The search covers 10 crystals of space group I4mm. The goal is a formation energy of −0.30 eV/atom within 0.06 eV/atom, calculated for each candidate in turn with AM05 in SIESTA. The table below lists the mean nearest-neighbour distance of each candidate, taken from earlier calculations.

| candidate | mean nearest-neighbour distance (Å) |
|---|---|
| LaGa3Pt | 2.626 |
| SrGa3Pt | 2.660 |
| HfWSe5 | 2.401 |
| HfWSi | 2.692 |
| HfWO5 | 1.864 |
| HfWS5 | 2.271 |
| KLi2CuO2 | 2.011 |
| Li2TlCuO2 | 2.049 |
| TiSnPb2O6 | 2.091 |
| LaAl3Ag | 2.689 |

Earlier results for crystals of space group I4mm show that a larger mean nearest-neighbour distance mostly goes with a higher formation energy. We use this to choose the next candidate.

You start with HfWO5, which gives −2.64 eV/atom. That is too low, so the next candidate has a larger mean nearest-neighbour distance: LaAl3Ag, with 2.689 Å. It gives −0.41 eV/atom. The result lies below the target. You move to a larger mean nearest-neighbour distance and pick HfWSi (2.692 Å), which yields −0.29 eV/atom. With −0.29 eV/atom, HfWSi is close enough to −0.30 eV/atom, and you stop after three runs.